For Na4AgBr2F3 (Immm), the aim was to find the strain along [010] under uniaxial stress at which the mean nearest-neighbour distance came to 2.4470 Å, to within 0.0004 Å. This was done by calculations with PBEsol, using the unnamed plane-wave code. No settings other than -2, -1, 0, +1 and +2 % could be used for the runs.

The search began at 0 %, where the value came out at 2.4526 Å. So far the result had been too high. It is known that stretching a crystal usually moves its atoms apart. The search therefore moved to -2 %, and this gave 2.4469 Å. It fell within the tolerance, so the search stopped at this point.